Which pressure gives SiGe2 (Imm2) a lattice parameter a of 3.908 Å, within 0.005 Å? We answer this with PBEsol calculations in GPAW 26.7.0. Here the calculation accepts only a few settings, namely 0, 2, 4 and 8 GPa.

Our first setting is 0 GPa. It gives 3.965 Å. So far the result is too high. We know that pressure usually shortens the lattice parameters. This points us to 2 GPa, and the run there gives 3.933 Å.

We fit a straight line to the last two runs and read off about 3.6 GPa. The run at 4 GPa, nearest to that, gives 3.905 Å. With this value inside the tolerance, the search is complete after three runs.